### Computational screening of crystals that contain silver by longitudinal speed of sound

We seek, among 13 crystals that contain silver, a crystal whose longitudinal speed of sound equals 3.69 km/s to within 0.07 km/s. Each candidate is computed in turn with HSE06 in the unnamed code. Each candidate's mean atomic mass, available beforehand, is tabulated below.

```
candidate,structure,mean atomic mass (u)
ZrTiAg,P4/nmm,82
LiCdAgSiS4,I-4,48
Mg2GaAgSe4,I-42m,68
La2CuAg,P4/mmm,112
Al2NiAg,Heusler,55
Ga2CuAgTe3Se,P1,97
BaSrAgSbO6,I-4,55
LiGa2AgSe4,I-4,71
Y3Zn2Ag,P4/mmm,84
CdCuAgSiS4,I-4,55
Zn2AlAgTe4,I-42m,97
AlAg,P-3m1,67
Ag2AsPN4,I-4,47
```

Earlier results for crystals that contain silver indicate that those with a higher mean atomic mass mostly have a lower longitudinal speed of sound, which is used to guide the search.

The first candidate, AlAg, gives a longitudinal speed of sound of 4.32 km/s. Since the value is too high, Y3Zn2Ag is tried next, having a higher mean atomic mass of 84 u. It yields 4.29 km/s. Next is Ga2CuAgTe3Se, whose mean atomic mass of 97 u is higher. Its result is 3.73 km/s. Matching the target of 3.69 km/s, this crystal is the one sought, found after three runs.